### Biaxial strain in the (0001) plane needed for a given density in Cd4As2S (P3m1)

Runs with PBE in the unnamed code are used to find the biaxial strain in the (0001) plane at which Cd4As2S (P3m1) reaches a density of 4.946 g/cm³. A deviation of up to 0.010 g/cm³ is accepted. The settings available for runs are -3, -2, -1 and 0 %, and no others.

First run: at -2 %, the value is 5.104 g/cm³. So far the result is too high. Since stretching a crystal usually lowers its density, the next run uses -1 %. The result is 5.023 g/cm³. Drawing a straight line through the last two results gives about 0.0 %. The nearest setting we can use is 0 %. There the value is 4.944 g/cm³. This is within the tolerance of the target, 4.946 g/cm³. The search ends here, after three runs.